Searching crystals that contain hafnium for a given formation energy

Among 14 crystals that contain hafnium, I looked for one with a formation energy of −0.8027 eV/atom, within 0.1000 eV/atom, calculating one at a time with PBEsol in VASP. Below is the mean atomic mass of each candidate, which was known beforehand.

| candidate | mean atomic mass (u) |
|---|---|
| ZrHfTi2O8 (C222) | 41 |
| HfGe4SnO8 (P2/m) | 51 |
| HfTiSi2 (Pmn2_1) | 71 |
| Zr2HfVN4 (Pmm2) | 58 |
| HfSn3Se2S6 (Cm) | 74 |
| Hf3VWC5 (R3m) | 83 |
| Sc2HfNbAg4 (Pmm2) | 99 |
| Hf3TiO8 (P2/m) | 59 |
| HfTiPb2O6 (P4/m) | 74 |
| HfV2Si3 (Cmmm) | 61 |
| ZrHfCd2O6 (R3) | 59 |
| LiLaHfTiO6 (F-43m) | 47 |
| Hf2Al3Au3 (Amm2) | 129 |
| HfTiTaSi6 (P2) | 64 |

To choose, I relied on what earlier results show for crystals that contain hafnium: where the mean atomic mass is higher, the formation energy is mostly higher too. I started with Hf2Al3Au3, which gave −0.4652 eV/atom. That is too high, so the next candidate needed a lower mean atomic mass: Sc2HfNbAg4, with 99 u. It gave −0.0090 eV/atom. That moved away from the target. So for Sc2HfNbAg4 the mean atomic mass alone doesn't decide it. To bring the value down, I chose Hf3VWC5, with a lower mean atomic mass of 83 u, and it gave −0.6920 eV/atom. The value was above the target. Going to a lower mean atomic mass meant HfSn3Se2S6, at 74 u, which gave −0.6431 eV/atom. The result for HfSn3Se2S6 moved away from the target, against the rule of thumb, so the mean atomic mass is clearly not all that counts. To bring the value down, I chose HfTiSi2, with a lower mean atomic mass of 71 u, and it gave −0.8699 eV/atom. That matches the target of −0.8027 eV/atom, so the search among the crystals ended here after five runs.